Selecting among crystals that contain fluorine by their minimum direct gap

The question addressed here is which of 11 crystals that contain fluorine reaches a minimum direct gap of 4.2 eV, allowing a deviation of 0.2 eV. Candidates were calculated singly with HSE06@PBE in GPAW. The crystal structures used here had previously been relaxed with PBEsol.

For every candidate, the mean atomic mass is known beforehand and given below.

| candidate | mean atomic mass (u) |
|---|---|
| YBi2O4F (P4/mmm) | 74 |
| Cs2BrF (P4/mmm) | 91 |
| Cs2IF (P4/mbm) | 103 |
| CaPbF4 (P2_1/m) | 54 |
| CaZnCd2F8 (Immm) | 40 |
| LuF3 (P-3m1) | 58 |
| Mg3ZnF8 (Pmmm) | 24 |
| Cs2ClF (P4/mbm) | 80 |
| K2CaF4 (I4/mmm) | 28 |
| Cs2BrF (P4/mbm) | 91 |
| Mg3CdF8 (Pmmm) | 28 |

In earlier results for crystals that contain fluorine, crystals with a higher mean atomic mass have mostly shown a smaller minimum direct gap. This observation is used to choose among the candidates. A first calculation on LuF3 yields 10.2 eV. To lower the result, a candidate with a higher mean atomic mass is needed. Cs2IF, at 103 u, gives 4.2 eV. Since the value is within the tolerance, this crystal is identified as the one sought, and no further candidates need to be examined.